Among 9 crystals of four elements, we look for one with a mean nearest-neighbour distance of 2.64 Å, within 0.03 Å, calculating the mean nearest-neighbour distance with r2SCAN in the unnamed code for one candidate at a time.

The mean atomic mass of each candidate is already available, as the following table shows.

```
candidate           mean atomic mass (u)
KZr2BiO6 (C2/m)                    52.65
TiTaWC (P-6m2)                    106.17
Li2HgSiTe4 (I-42m)                 94.12
Ba2InAsO6 (P4/mmm)                 56.04
HfZn3AlGa2 (C2/c)                  77.29
HfVSiC (R3m)                       67.38
CdAg2SiTe4 (I-42m)                108.33
ScInCu2O4 (P-3m1)                  43.86
NaCuRe2O8 (I-4)                    48.91
```

Earlier work on crystals of four elements shows that their mean atomic mass and mean nearest-neighbour distance mostly rise together: a higher mean atomic mass tends to mean a larger mean nearest-neighbour distance. This informs our choice.

1. The search starts with KZr2BiO6, which gives 2.10 Å.
2. Being below the target, this calls for a candidate with a higher mean atomic mass. Li2HgSiTe4, at 94.12 u, gives 2.62 Å.

This meets the target of 2.64 Å within the tolerance, so the search ends with this crystal.